The question for CsLaCl4 (R-3m) is at which pressure its lattice parameter c reaches 26.331 Å, within 0.100 Å. We answer it with PBEsol calculations in VASP. Runs exist for 0, 1.5, 3, 4.5 and 6 GPa and for no other settings, so the question has to be answered on this grid.

We start at 0 GPa and obtain 26.786 Å. Our current result is too high. We know from physics that pressure usually shortens the lattice parameters. This points to 3 GPa as the next setting, and the calculation gives 25.555 Å. Drawing a straight line through the last two results, we expect the target near 1.1 GPa. We run the closest available setting, 1.5 GPa, and obtain 26.078 Å. No setting meets the tolerance. The target of 26.331 Å falls between the results for the neighbouring settings 0 GPa and 1.5 GPa, and there is no setting between these two to try. Of the two, 1.5 GPa comes closer, giving 26.078 Å. Interpolating linearly, we would expect the target near 1.0 GPa.

All of the runs discussed so far are collected in the following table in the order they were carried out.

| pressure (GPa) | c (Å) |
|---|---|
| 0 | 26.786 |
| 3 | 25.555 |
| 1.5 | 26.078 |